We searched for the biaxial strain in the (0001) plane that brings the volume per atom of Cd2PI (R3m) to 31.216 Å³ within 0.030 Å³, calculating each setting with PBE+D3 in GPAW 26.7.0. Calculations are available only at -1.5, -1, -0.5 and 0 %, so the answer is limited to these settings.

Starting at −1.5 %, we obtain 30.773 Å³. The value so far is too low, and since stretching a crystal usually gives it more volume, the next run moved to −0.5 %, which gave 31.217 Å³. The result falls within the tolerance, so no further runs are needed. In total the search took two runs. To reach exactly 31.216 Å³, the interpolated setting would be about −0.502 %.